Runs with PBE in GPAW were carried out on TaNbCN (P3m1) to find the biaxial strain in the (0001) plane that gives a volume per atom of 13.82 Å³, within 0.02 Å³. Runs are possible at -2.4, -1.2, 0, +1.2 and +2.4 % and at no other settings.

A first run was made at 0 %, giving 13.63 Å³. With the value so far being too low, the search is moved towards +1.2 %, because stretching a crystal usually gives it more volume. This run gives 13.77 Å³. The next run was made further along, at +2.4 %, because the last step had not gone far enough. It gave 13.85 Å³. Neither +1.2 % nor +2.4 % gives a result within the tolerance, although the target of 13.82 Å³ lies between their results and no setting exists between them. The setting +2.4 % comes closest, with 13.85 Å³. A linear estimate puts the target at about +2.0 %.